The aim here is to find the pressure at which CF4 (C2/c) has a density of 2.83 g/cm³, to within 0.04 g/cm³. The runs were done with r2SCAN+D3(BJ) in the unnamed code. Bear in mind that we can only look at 0, 2, 4, 6 and 8 GPa, since those are the settings for which runs can be done here.

At 0 GPa, the starting point, the result is 2.31 g/cm³. The value so far is too low. Since pressure raises the density, the next setting to try is 2 GPa, which gives 2.69 g/cm³. The direction was right, but the step fell short. The next run, at 4 GPa, gives 2.90 g/cm³. No setting reaches the target within the tolerance. The target of 2.83 g/cm³ lies between the results for 2 GPa and 4 GPa, which are neighbours, but neither is close enough. The nearer one is 4 GPa, with 2.90 g/cm³. A straight line between the two results would hit the target at about 3.3 GPa.